### Finding the biaxial strain in the (001) plane that gives NbVN2 (Pmm2) a chosen maximum zone-centre phonon frequency without LO shift

The aim is to find the biaxial strain in the (001) plane at which NbVN2 (Pmm2) has a maximum zone-centre phonon frequency without LO shift of 599.32 cm⁻¹, within 0.90 cm⁻¹. The runs use SevenNet-l3i5 in SevenNet. Runs can be made at -0.8, 0, +0.8 and +1.6 % only.

The first run, at 0 %, gives 604.58 cm⁻¹.

This lies above the target. To find the direction, a run at −0.8 % follows. It yields 599.22 cm⁻¹. The result lies within the tolerance. No further runs were needed.